# Searching crystals that contain selenium for a given density

Which of 10 crystals that contain selenium has a density of 5.473 g/cm³, within 0.200 g/cm³? The density was calculated for one candidate at a time with CHGNet 0.3.0+D3(BJ) in the chgnet package. The following table gives the previously known mean atomic mass for every candidate.

| candidate | mean atomic mass (u) |
|---|---|
| HfSe2 (Pa-3) | 112 |
| SrSe (rock salt) | 83 |
| W4Se5S3 (Cm) | 102 |
| WMoSe4 (C2/m) | 99 |
| MoSeS (P-3m1) | 69 |
| YGaSe3 (P3m1) | 79 |
| HfSe2 (CdI2 type) | 112 |
| W2Se3S (P3m1) | 106 |
| MoSe2 (P6_3/mmc) | 85 |
| Hg2GeSe4 (I-4) | 113 |

Earlier results for crystals that contain selenium show that those with a higher mean atomic mass mostly have a higher density. This tendency guides the choice of the next candidate. The first candidate is SrSe, whose density comes out as 4.589 g/cm³. As the result falls short of the target, the search moves to a higher mean atomic mass. The next candidate, WMoSe4 (99 u), yields 8.287 g/cm³. Linear estimate from the last two results: a mean atomic mass of about 87 u. The closest remaining candidate is MoSe2, at 85 u. It gives 7.104 g/cm³. The search ends here without a match. Going by the results so far and the rule that guided the search, the wanted crystal should have a mean atomic mass between 83 u and 85 u, but none of the untried candidates falls in that range. The closest result was that of SrSe, at 4.589 g/cm³.